One candidate at a time, r2SCAN calculations in VASP give the formation energy of 15 crystals of space group C2/m, until one reaches -0.532 eV/atom within 0.070 eV/atom.

Earlier calculations provide the mean nearest-neighbour distances below for the candidates.

```
candidate     mean nearest-neighbour distance (Å)
Hf3Ti2WN6                                    2.17
Zr3Ti2N5                                     2.18
Nb2Se5                                       2.41
TiO2                                         1.86
ZrHfCo4Si4                                   2.35
ZrNbSi4                                      2.53
Y3Sc4N7                                      2.29
NiCuPd2Sn4                                   2.61
Ta3Nb2C5                                     2.23
Ti3Al2N5                                     2.04
TaW2Si6                                      2.62
CdCu2SnO4                                    1.92
Pd2W3Si4                                     2.55
Y6Sc4GaInN12                                 2.27
HfTi6N7                                      2.11
```

The choice is guided by earlier results for crystals of space group C2/m: where the mean nearest-neighbour distance is larger, the formation energy is mostly higher as well. The first candidate is CdCu2SnO4, with a formation energy of -1.203 eV/atom. The result is too low. Next is HfTi6N7, whose mean nearest-neighbour distance is larger (2.11 Å), giving -1.972 eV/atom. The result for HfTi6N7 moved away from the target, against the rule of thumb, so the mean nearest-neighbour distance does not decide alone. The search continues. To raise the result, ZrNbSi4 is chosen for its larger mean nearest-neighbour distance of 2.53 Å. It gives -0.510 eV/atom. This lies within tolerance, so this crystal is the one sought.